## Tuning the volume per atom of Ta3NbSeS7 (P3m1) by biaxial strain in the (0001) plane

At which biaxial strain in the (0001) plane does the volume per atom of Ta3NbSeS7 (P3m1) reach 18.7 Å³, within 0.1 Å³? Calculations with PBE+D3(BJ) in the unnamed code answer this. The available settings are limited to -3, -1.5, 0, +1.5 and +3 %.

A first calculation at +3 % yields 19.6 Å³. It is known that stretching a crystal usually gives it more volume. The value so far being too high, +1.5 % was chosen next and gave 19.1 Å³. A linear estimate from the last two results puts the target near +0.3 %. The closest setting is 0 %, which gives 18.7 Å³. After three runs, the setting 0 % gives 18.7 Å³, which meets the target of 18.7 Å³.